For TiSn2Se3S3 (P3m1) we set out to find the biaxial strain in the (0001) plane at which its volume per atom reaches 22.393 Å³, within 0.030 Å³, by calculation with PET-OMat-S+D3(BJ) in UPET. The set of settings we were able to run comprises -2.25, -1.5, -0.75 and 0 % and nothing else.

At 0 %, the first calculation returned 22.747 Å³. Since stretching a crystal usually gives it more volume, and the value found so far was too high, the search shifted to -0.75 %, where the result was 22.557 Å³. Following a straight line through the previous two results, we expected to meet the target at about -1.40 %. The closest available setting, -1.5 %, gave 22.373 Å³. Since this is within the tolerance, the search was complete.